### Ti2NbWO8 (Pm): finding the right biaxial strain in the (100) plane for a target density of states near the Fermi level

We want the density of states near the Fermi level of Ti2NbWO8 (Pm) at 0.509 states/eV per atom, within 0.004 states/eV per atom, and need the biaxial strain in the (100) plane that gets us there. Method: PBEsol, program: Quantum ESPRESSO 7.5. The available settings are limited to 0, +1.2, +2.4 and +3.6 %, and the answer must be sought among these.

The first run, at 0 %, gives 0.429 states/eV per atom. Since the first run already used an extreme setting and its value was too low, the search can only move one way. +2.4 % is next and gives 0.480 states/eV per atom. The linear estimate says about +3.8 %. We ran the nearest available setting, +3.6 %, and got 0.510 states/eV per atom. That meets the target: +3.6 % gives 0.510 states/eV per atom, after three runs.